# Choosing the biaxial strain in the (100) plane that gives CuAg2Sn (Pmn2_1) a target volume per atom

In this exercise we ask at which biaxial strain in the (100) plane the volume per atom of CuAg2Sn (Pmn2_1) reaches 17.00 Å³, within 0.02 Å³. We answer it with PBEsol calculations in VASP 6.6.1. The available settings are limited to -1.6, -0.8, 0, +0.8 and +1.6 %.

Our first try is at 0 %, and it comes out at 16.78 Å³. So far the result is too low. Here it helps that stretching a crystal usually gives it more volume. Following that, we move to +0.8 %, which gives 16.88 Å³. A straight line through the last two runs reaches the target at about +1.76 %. The nearest available setting is +1.6 %, and it gives 17.00 Å³. That is close enough to the target of 17.00 Å³, and we can stop.

The runs described above are summarised below, from first to last.

```
strain (%)  volume per atom (Å³)
0                          16.78
0.8                        16.88
1.6                        17.00
```